Target volume per atom of Li2GaAu (F-43m) by varying the pressure

Question: which pressure gives Li2GaAu (F-43m) a volume per atom of 13.29 Å³, to within 0.09 Å³? Runs with SIESTA at the LDA level settle it. The possible settings are 0, 5, 10 and 15 GPa, and no others.

First result: 14.06 Å³, at 0 GPa.
Because pressure lowers the volume per atom, a result that is too high points to 10 GPa. That run gives 12.71 Å³.
A linear estimate from the last two runs puts the target at about 5.7 GPa, so we run the closest setting, 5 GPa, and get 13.30 Å³.
That matches 13.29 Å³ within tolerance, so the search stops here, after three runs.